Matching a wanted effective hole mass within sheets that contain zirconium

Question: which of 11 sheets that contain zirconium has an effective hole mass of 2.19 mₑ, within 0.07 mₑ? The effective hole mass is calculated one candidate at a time with PBEsol in VASP.

From earlier calculations, the band gap of each candidate is known:

```
candidate	band gap (eV)
ZrSn2Se3S3	0.46
ZrSnO4	2.64
ZrBr2	0.58
ZrSn2Se5S	0.31
ZrHfTiSnS8	0.66
ZrTe2I2	0.99
Zr2HfSnO8	2.74
Zr2TiSnS8	0.63
Zr3HfSe6S2	0.36
ZrHf4Se10	0.38
ZrSn2SeS5	0.74
```

The choice of candidates follows a trend seen earlier for sheets that contain zirconium. Those with a larger band gap mostly have a larger effective hole mass. The first candidate is Zr2TiSnS8. Its effective hole mass comes out as 0.34 mₑ. Below target. Next is ZrSnO4, with a larger band gap of 2.64 eV: 1.81 mₑ. Too low. Zr2HfSnO8, whose band gap is 2.74 eV, is larger in band gap and gives 2.18 mₑ. This crystal matches the target within the tolerance, which ends the search after three runs.